Objective: identify which of 8 films with (001) faces has an ionisation energy of 8.13 eV, within 0.10 eV. The ionisation energy is calculated with PBE in CP2K, one candidate at a time. Band gap for each candidate, from earlier calculations:

```json
[
  {"candidate": "ZnF2(001)", "crystal structure": "rutile", "film": "6.3 Å", "band gap (eV)": 3.9},
  {"candidate": "SiO2(001)", "crystal structure": "P4_12_12", "film": "8.9 Å", "band gap (eV)": 3.5},
  {"candidate": "MgF2(001)", "crystal structure": "rutile", "film": "7.7 Å", "band gap (eV)": 6.0},
  {"candidate": "ScTaO4(001)", "crystal structure": "P2/c", "film": "5.2 Å", "band gap (eV)": 3.1},
  {"candidate": "LaLuO3(001)", "crystal structure": "Pnma", "film": "5.8 Å", "band gap (eV)": 2.9},
  {"candidate": "YTaO4(001)", "crystal structure": "P2_1", "film": "16.1 Å", "band gap (eV)": 2.6},
  {"candidate": "SiGe2Sn(001)", "crystal structure": "C2/m", "film": "14.2 Å, H-capped", "band gap (eV)": 0.4},
  {"candidate": "Co2SbAsS2(001)", "crystal structure": "P2_1", "film": "11.5 Å", "band gap (eV)": 0.3}
]
```

The choice of candidate follows a trend seen in earlier results for films with (001) faces. There, a larger band gap mostly comes with a higher ionisation energy.

Starting with ZnF2(001), the calculated ionisation energy is 8.33 eV.

To bring the value down, a crystal with a smaller band gap is taken: ScTaO4(001), at 3.1 eV. Its result is 6.92 eV.

A straight line through the last two results places the target at a band gap of about 3.8 eV. Of the remaining candidates, SiO2(001) is nearest, at 3.5 eV, and gives 8.18 eV.

The target of 8.13 eV is met by this crystal, and the search stops here.